The task is to find the biaxial strain in the (010) plane at which NaScMn4As4 (C2/m) has a density of 6.217 g/cm³, within 0.008 g/cm³. Each trial is a PBEsol calculation in VASP 6.6.1. The settings at which a run can be made are -1, 0, +1 and +2 %, and none besides.

A first calculation at 0 % yields 6.276 g/cm³. It is known that stretching a crystal usually lowers its density. With the present result too high, that points us towards +2 %, and the calculation there gives 6.177 g/cm³. A straight line through the last two runs reaches the target at about +1.2 %. The nearest available setting is +1 %, which gives 6.222 g/cm³. The value is now close enough to 6.217 g/cm³, and no further runs are needed.

The runs described above are listed in the table below, in the order in which they were carried out.

| strain (%) | density (g/cm³) |
|---|---|
| 0 | 6.276 |
| 2 | 6.177 |
| 1 | 6.222 |